We want to find the biaxial strain in the (001) plane that brings the minimum direct gap of GeSnC2 (Cm) to 2.864 eV, give or take 0.010 eV, using HSE06@PBE in GPAW. The crystal structures were relaxed beforehand with r2SCAN. Runs can be done at -0.5, 0, +0.5 and +1 %, but not at any setting in between or beyond.

We start at 0 % and get 2.814 eV. We are below the target, and with only one run we cannot say which way to go. Trying +1 % gives 2.660 eV.

Drawing a straight line through the last two points puts the target near -0.32 %, so we run at -0.5 %, the closest setting available, and get 2.867 eV. This result is close enough, so no further runs are needed.